The question is which of 17 crystals that contain cadmium has an elastic constant C33 of 127.46 GPa, within 3.00 GPa. It is answered by calculating the elastic constant C33 of the candidates one by one, with LDA in VASP 6.6.1. The table below gives the volume per atom for each candidate, as obtained in earlier calculations.

```
candidate            volume per atom (Å³)
CsKCdSe2 (P-4m2)                   32.805
Cd6SeS5 (P3m1)                     24.578
Mg2ZnCdO4 (P3m1)                   12.473
ZnCdSeS (R3m)                      22.833
Cd2Sn2Se3S (R3m)                   23.120
CdS (wurtzite)                     24.062
CdPbTeSe (R3m)                     26.855
Cd2TeSe (P3m1)                     30.174
CdHgS2 (P-4m2)                     24.436
CdHgTeSe (P3m1)                    30.576
Cd3Te2Se (I-4m2)                   31.110
Zn3Cd2Se2S3 (R3m)                  21.989
Zn2CdTe3 (P3m1)                    29.027
Zn3CdSe3S (R3m)                    22.214
HgCdTe2 (P-4m2)                    33.389
ZnCdTe2 (R3m)                      30.137
Mg2CdHg2Te5 (I-4m2)                33.067
```

For crystals that contain cadmium, the volume per atom and the elastic constant C33 have mostly moved in opposite directions in earlier results: a larger volume per atom went with a lower elastic constant C33. The next candidate is chosen on this basis.

First, ZnCdSeS is calculated, and a value of 118.53 GPa is found.

This result is too low, so a crystal with a smaller volume per atom is chosen next: Zn3Cd2Se2S3, whose volume per atom is 21.989 Å³. It gives 128.66 GPa.

Since the result is close enough to the target, 127.46 GPa, this crystal is taken as the answer.